### Matching a target mean nearest-neighbour distance within crystals of space group P3m1

Which of 12 crystals of space group P3m1 has a mean nearest-neighbour distance of 2.043 Å, within 0.040 Å? I calculate the mean nearest-neighbour distance one candidate at a time with vdW-DF-cx in SIESTA. The table shows the mean atomic mass, which is known for all candidates.

```json
[
  {"candidate": "NbMoSnSe6", "mean atomic mass (u)": 86.82},
  {"candidate": "MgZnO2", "mean atomic mass (u)": 30.42},
  {"candidate": "Hf4Te3Se3S2", "mean atomic mass (u)": 116.48},
  {"candidate": "W4Te3S5", "mean atomic mass (u)": 106.54},
  {"candidate": "Al3SbN2", "mean atomic mass (u)": 38.45},
  {"candidate": "CdSnPbH2", "mean atomic mass (u)": 88.07},
  {"candidate": "BiAsTe2", "mean atomic mass (u)": 134.78},
  {"candidate": "Mg6Se5S", "mean atomic mass (u)": 47.73},
  {"candidate": "Sn2PbSe2S", "mean atomic mass (u)": 105.77},
  {"candidate": "Ag2SnPbS5", "mean atomic mass (u)": 77.99},
  {"candidate": "GaAl3N4", "mean atomic mass (u)": 25.84},
  {"candidate": "Al2GaSbAs2", "mean atomic mass (u)": 65.88}
]
```

Among crystals of space group P3m1, a higher mean atomic mass has mostly gone with a larger mean nearest-neighbour distance in earlier results. This guides which candidate I try next.

1. My first run is for BiAsTe2. The mean nearest-neighbour distance is 2.982 Å.
2. The result is above the target. Next is Mg6Se5S, whose mean atomic mass is lower at 47.73 u. It gives 2.567 Å.
3. That is too high, so I turn to a crystal with a lower mean atomic mass: GaAl3N4, at 25.84 u. It gives 1.913 Å.
4. The linear estimate from the last two runs is a mean atomic mass near 30.19 u. The closest remaining candidate is MgZnO2, at 30.42 u. It gives 1.988 Å.
5. Below the target, so the next candidate should have a higher mean atomic mass. Al3SbN2, at 38.45 u, gives 2.049 Å.

That puts it within the tolerance of the target, so this is the crystal sought, found after five runs.